Using PBE+D3(BJ) in GPAW 26.7.0, we search for the pressure that gives TaGaAs2Br2 (Pm) a density of 6.90 g/cm³, within a tolerance of 0.02 g/cm³. Only the settings 0, 0.5, 1 and 1.5 GPa can actually be computed here.

We start at 1.5 GPa and get 7.04 g/cm³. So far the result is too high. We know that pressure raises the density. That points us to 0.5 GPa, and this run gives 6.86 g/cm³. Between 0.5 GPa and 1.5 GPa lies the answer, so we go to 1 GPa next. The result is 6.96 g/cm³. Neither 0.5 GPa nor 1 GPa gives a result within the tolerance, although the target of 6.90 g/cm³ lies between them. Of the two, 0.5 GPa comes closest with 6.86 g/cm³. Drawing a straight line between the two results, we would reach the target at about 0.70 GPa.

All runs so far, listed in the order they were done:

```json
[
  {"pressure (GPa)": 1.5, "density (g/cm³)": 7.04},
  {"pressure (GPa)": 0.5, "density (g/cm³)": 6.86},
  {"pressure (GPa)": 1, "density (g/cm³)": 6.96}
]
```